Search over strain along [001] under uniaxial stress for the band gap of LaAlO3 (cubic perovskite)

At which strain along [001] under uniaxial stress does LaAlO3 (cubic perovskite) have a band gap of 2.908 eV, within 0.020 eV? To be answered by WC calculations in Quantum ESPRESSO. Runs are available only at 0, +1, +2 and +3 %.

At 0 %: 3.407 eV. Result of the first run is above the target. That run already sat at the limit of the range, so the search can only move one way. +1 % gives 3.239 eV. A line through the last two results gives about +3.0 %. Nearest setting is +3 %, result 2.916 eV. The result is close enough to 2.908 eV. Search ends.

All runs described above, in the order they were made:

```
strain (%)  band gap (eV)
0                   3.407
1                   3.239
3                   2.916
```